Aim: among 8 crystals that contain sulfur, find one with a minimum optical phonon frequency of 149 cm⁻¹, within 2 cm⁻¹. Candidates are calculated one by one with r2SCAN in GPAW 26.7.0. Known volume per atom per candidate, taken from previous calculations:

| candidate | structure | volume per atom (Å³) |
|---|---|---|
| NaGaS2 | I4/mcm | 20.17 |
| MgIn2S4 | spinel | 22.46 |
| NaCrS2 | R-3m | 17.88 |
| HgS | P6_3mc | 26.31 |
| CdAg2SiS4 | I-42m | 22.34 |
| Zn2HgTe2S | P3m1 | 27.50 |
| CsKMgS2 | P-4m2 | 30.53 |
| TlBiS2 | R-3m | 27.22 |

Guide for the search: in crystals that contain sulfur, earlier results pair a larger volume per atom mostly with a lower minimum optical phonon frequency.

Starting with HgS, the minimum optical phonon frequency comes out as 21 cm⁻¹. A smaller volume per atom should raise the result. Candidate NaCrS2 (17.88 Å³) gives 149 cm⁻¹. This crystal is the one sought. Search complete.